Calculations with PBE+D3(BJ), performed in CP2K 2026.2, are used to determine the pressure at which Ga2CdAs2 (Cmmm) attains a lattice parameter b of 19.710 Å, to within 0.030 Å. The set of settings at which calculations were possible is limited to 0, 2, 4 and 6 GPa.

Calculated at 2 GPa, the value is 19.518 Å. At this stage the result is too low. It is known that pressure usually shortens the lattice parameters, and the search therefore moves to 0 GPa. This setting gives 19.725 Å.

This value meets the target of 19.710 Å within the tolerance, so no further runs are required. Interpolating between the calculated points, a value of exactly 19.710 Å would correspond to roughly 0.14 GPa.